## Finding a wanted shear modulus among crystals of space group R3m that contain sulfur

We search 9 crystals of space group R3m that contain sulfur for one with a shear modulus of 24 GPa, within 1 GPa. Each candidate is calculated in turn with PET-OMat-S+D3(BJ) in UPET. From earlier calculations, the candidates have the following formation energies.

| candidate | formation energy (eV/atom) |
|---|---|
| ZnCd3SeS3 | −0.6791 |
| Hg7Se2S5 | −0.1770 |
| ScSbTe2S | −0.6980 |
| Ga2TeS | −0.4451 |
| MoTeS | −0.6029 |
| MgZn4Se4S | −0.7953 |
| Zn7Se2S5 | −0.8032 |
| Cd4HgS5 | −0.5850 |
| In8TeSe6S | −0.4709 |

Among crystals of space group R3m that contain sulfur, a higher formation energy has in earlier results mostly gone with a lower shear modulus, and we use this to pick the next candidate.

For Zn7Se2S5, the first candidate, the shear modulus is 32 GPa. We need a lower value, so we choose Cd4HgS5 with its higher formation energy of −0.5850 eV/atom. It gives 17 GPa. A straight line through the last two results puts the target at a formation energy of about −0.6868 eV/atom. Of the crystals left, ZnCd3SeS3 comes nearest, at −0.6791 eV/atom, and gives 19 GPa. We need a higher value, so we choose MgZn4Se4S with its lower formation energy of −0.7953 eV/atom. It gives 25 GPa. So this is the crystal that matches the target of 24 GPa, and the search ends.